# Finding the pressure at which Ti (hcp) reached a chosen volume per atom

The question was at which pressure Ti (hcp) would have a volume per atom of 16.96 Å³, to within 0.10 Å³. Calculations with MEAM in LAMMPS were used to answer it. For this question, the available settings were 0, 4, 8, 12 and 16 GPa, and each run used one of these values.

The search began at 0 GPa, with a result of 17.61 Å³. At this point the value was too high. From physics, pressure lowers the volume per atom. Following this, 8 GPa was run next and gave 16.52 Å³. A linear estimate based on the last two runs gave about 4.8 GPa. The run at the nearest available setting, 4 GPa, gave 17.02 Å³. As this was close enough to 16.96 Å³, the search was finished.

Every calculation mentioned so far is shown in the table below, listed in the order in which it was run.

<table>
<tr><th>pressure (GPa)</th><th>volume per atom (Å³)</th></tr>
<tr><td>0</td><td>17.61</td></tr>
<tr><td>8</td><td>16.52</td></tr>
<tr><td>4</td><td>17.02</td></tr>
</table>